For ZrHfO4 (P2_1), we search for the biaxial strain in the (010) plane that brings the mean nearest-neighbour distance to 2.074 Å. A result within 0.001 Å counts as a match. The method is PBEsol, and the program is VASP 6.6.1. The runs are limited to -1.5, 0, +1.5 and +3 %.

At -1.5 %, the first run gives 2.049 Å. The value so far is too low. We know that stretching a crystal usually moves its atoms apart. So the next run used 0 %. It gave 2.061 Å. A linear estimate from the last two runs gives about +1.6 %. The closest setting we have is +1.5 %. The run there gives 2.070 Å. The result moved toward the target but fell short. We take a further step, to +3 %, and get 2.074 Å. This is within the tolerance of the target, so the search ends.

All the runs described above are listed here in order.

```
strain (%),mean nearest-neighbour distance (Å)
-1.5,2.049
0,2.061
1.5,2.070
3,2.074
```